The goal is to find the pressure at which the volume per atom for Ba2NbInO6 (P4/mmm) comes to 14.710 Å³, within 0.020 Å³. I ran MACE-MPA-0 calculations in MACE 0.3.16 at several settings. The calculations can only be done at 0, 1.5, 3 and 4.5 GPa. Any answer has to come from that set.

First run: 0 GPa, giving 15.030 Å³. As the value is too high and pressure lowers the volume per atom, the search shifts to 1.5 GPa. That run gave 14.862 Å³. A straight line through the last two runs hits the target at about 2.9 GPa. The nearest setting available is 3 GPa, which gives 14.706 Å³. That sits within the tolerance of the target, so no further runs are needed. Total: three runs.